**Determination of the pressure that sets the volume per atom of Ge (P6_3/mmc)**

The aim is to find the pressure at which Ge (P6_3/mmc) has a volume per atom of 23.84 Å³, within 0.09 Å³. The volume per atom is calculated with GFN1-xTB in tblite 0.8.0. The available settings are restricted to 0, 1.5, 3 and 6 GPa.

A first calculation at 0 GPa gives 24.38 Å³. With the result too high, the search turns to the side indicated by physics: pressure lowers the volume per atom. Accordingly, 3 GPa is run next and returns 23.45 Å³. A straight line through the last two runs reaches the target at about 1.7 GPa. The nearest available setting is 1.5 GPa, which gives 23.89 Å³. That lies within the tolerance, so no further run is needed. Total: three runs.